We look for the biaxial strain in the (100) plane that brings the in-plane stress of Hf2TiNbC4 (C2/m) to 8.96 GPa (tolerance 0.90 GPa), calculating with r2SCAN in the unnamed plane-wave code. Runs are only possible at the settings -1.6, -0.8, +0.8 and +1.6 %.

The search begins at +0.8 %, with a result of 4.62 GPa.

The current result is too low, and more stretching needs more tensile stress. The search therefore moves to +1.6 % and obtains 8.96 GPa. This matches the target of 8.96 GPa within tolerance. The search stops after two runs.